**Selection from crystals of three elements by minimum direct gap**

Calculations with PW91 in VASP were used to find, among 12 crystals of three elements, one whose minimum direct gap is 0.4 eV, within 0.1 eV. One candidate was calculated at a time. The following table lists the mean atomic mass of each candidate, as already known:

| candidate | structure | mean atomic mass (u) |
|---|---|---|
| ScInN2 | P4/mmm | 47 |
| MgZnO2 | P4/mmm | 30 |
| MgSc2O4 | spinel | 25 |
| BaTiO3 | R3m | 47 |
| SnPbO3 | Amm2 | 75 |
| Pb2SO5 | C2/m | 66 |
| TiNiGe | half-Heusler | 60 |
| NaAuBr3 | C2/m | 92 |
| ScAlO3 | R-3c | 24 |
| Na3LiBr4 | P-43m | 49 |
| Si3Ge4Sn | P-4m2 | 62 |
| KNaO | half-Heusler | 26 |

Earlier results for crystals of three elements show that those with a higher mean atomic mass mostly have a smaller minimum direct gap, and this was used to guide the choice of candidates.

The search was started with TiNiGe, which gave 1.3 eV.

Too high a result was obtained, and the next candidate, SnPbO3, was picked for its higher mean atomic mass of 75 u. Its result is 1.9 eV.

The result for SnPbO3 moved away from the target, against the rule of thumb, so the mean atomic mass is not all that counts. The search was continued. To bring the result down, NaAuBr3 was taken next, as its mean atomic mass of 92 u is higher. It gave 0.4 eV.

The target of 0.4 eV is met within the tolerance, so this crystal is the one that was sought.